At which pressure does the mean nearest-neighbour distance of HfNbN2 (P-6m2) come to 2.192 Å, within 0.002 Å? We settle this by calculations with PBEsol in SIESTA 5.4.2. Calculations are available only at the following settings: 0, 5, 10 and 15 GPa.

At 0 GPa, the first run gives 2.214 Å. With the result too high, we can rely on a simple physical fact: pressure usually brings the atoms closer together. The setting that this suggests next is 5 GPa, and it gives 2.202 Å. Following a straight line through the previous two results leads to about 9.2 GPa, so the next run is at 10 GPa. It gives 2.191 Å. That is close enough to the target of 2.192 Å, and the search stops.